## Crystals of space group Cm: search by formation energy

This search goes through 9 crystals of space group Cm until one reaches a formation energy of −1.0390 eV/atom within 0.0600 eV/atom. Calculations use PBEsol in VASP, one candidate at a time.

The candidates and their known mean atomic masses are listed here.

| candidate | mean atomic mass (u) |
|---|---|
| SnSeS | 76.6 |
| CrW2MoN4 | 71.5 |
| PtSn3Se7S | 94.7 |
| Ba4Y2ScAlSe10 | 88.3 |
| Zr2NbCN2 | 52.6 |
| CdHg3Pb2Te4Se2 | 149.7 |
| LaScNb2O8 | 41.5 |
| VW3CN3 | 82.1 |
| YAl4Ga3N8 | 32.4 |

The choice of candidate follows a trend seen in earlier results for crystals of space group Cm: a higher mean atomic mass mostly comes with a higher formation energy.

1. The first candidate is PtSn3Se7S, with a formation energy of −0.3732 eV/atom.
2. That is too high, so a crystal with a lower mean atomic mass comes next: CrW2MoN4, with a mean atomic mass of 71.5 u. It gives −0.5001 eV/atom.
3. Above the target, so the search turns to a lower mean atomic mass. Zr2NbCN2, at 52.6 u, yields −1.0683 eV/atom.

This crystal matches the target of −1.0390 eV/atom, and the search ends after three runs.